We search 15 crystals that contain tellurium for one with an elastic constant C12 of 51.6 GPa within 1.0 GPa, calculating elastic constant C12 with HSE06 in the unnamed plane-wave code for one candidate at a time.

The mean nearest-neighbour distance of the candidates, known from previous calculations, is listed below.

| candidate | structure | mean nearest-neighbour distance (Å) |
|---|---|---|
| MgTe | R3m | 2.80 |
| NaZn2AlTe4 | I-42m | 2.68 |
| Al2CdTe4 | P-42m | 2.67 |
| Zn2AlAgTe4 | I-42m | 2.66 |
| Al2HgTe4 | P-42m | 2.67 |
| CdTe | R3m | 2.84 |
| ZnAl2Te4 | P-42m | 2.64 |
| ZnTe | R3m | 2.66 |
| MgCdTe2 | P-4m2 | 2.81 |
| MgTe | rock salt | 2.96 |
| Al3CuP2Te2 | P-4m2 | 2.46 |
| SrMnTeO6 | P312 | 1.97 |
| Zn2AlAuTe4 | I-42m | 2.65 |
| CaAl2Te4 | P-42m | 2.70 |
| Mg2Cd3Te5 | I-4m2 | 2.82 |

For crystals that contain tellurium, a lower elastic constant C12 is mostly found together with a larger mean nearest-neighbour distance, according to earlier results. Candidates are chosen accordingly. For MgTe (R3m), the first candidate, the calculated elastic constant C12 is 29.9 GPa. The value falls short of the target. Al3CuP2Te2, whose mean nearest-neighbour distance is smaller at 2.46 Å, is calculated next. It gives 31.6 GPa. The last value lies below the target. Moving to a smaller mean nearest-neighbour distance, SrMnTeO6 (1.97 Å) is calculated, and 104.6 GPa is obtained. The search concludes with a negative result. From the values obtained and the guiding rule, the mean nearest-neighbour distance of the sought crystal is bounded by 1.97 Å and 2.46 Å. No untried candidate falls between these bounds. The closest result, 31.6 GPa, was obtained for Al3CuP2Te2, after three runs in total.